Calculations with PET-MAD-S 1.6 in UPET determine the pressure at which the mean nearest-neighbour distance of Nb4P2O (P-6m2) comes to 2.2502 Å, within 0.0030 Å. Calculations are available only at 0, 2, 4 and 8 GPa.

Starting at 0 GPa gives 2.2717 Å. Because pressure usually brings the atoms closer together, a value that is too high calls for a move to 2 GPa. That setting gives 2.2634 Å. A straight line through the last two runs reaches the target at about 5.2 GPa. The nearest available setting, 4 GPa, gives 2.2555 Å. The last step fell short in the right direction, so 8 GPa, further on, comes next: 2.2407 Å. Between the neighbouring settings 4 GPa and 8 GPa, the results pass the target 2.2502 Å without either coming within the tolerance. Setting 4 GPa comes closest, with 2.2555 Å. By linear interpolation the target would be reached at about 5.4 GPa.

The runs are given below in the sequence in which they were performed.

| pressure (GPa) | mean nearest-neighbour distance (Å) |
|---|---|
| 0 | 2.2717 |
| 2 | 2.2634 |
| 4 | 2.2555 |
| 8 | 2.2407 |